To find the strain along [001] under uniaxial stress at which ScAlO3 (Cm) has a band gap of 4.070 eV (within 0.005 eV), I ran PBE calculations in CP2K 2026.2. The crystal structures were relaxed with PBEsol beforehand, and these calculations use those geometries. We can run the calculations at -3.6, -2.4, -1.2 and 0 % and at no other setting.

The first run, at 0 %, gives 3.969 eV. The first result, taken at the outermost setting, was under the target. The search can only move one way from there, so -1.2 % followed, giving 3.971 eV. The last step helped but did not go far enough. At -3.6 %, further in the same direction, the result is 4.067 eV. That meets the target of 4.070 eV: at -3.6 % the value is 4.067 eV, after three runs in total.

The runs from the description above, listed in the order they were done:

| strain (%) | band gap (eV) |
|---|---|
| 0 | 3.969 |
| -1.2 | 3.971 |
| -3.6 | 4.067 |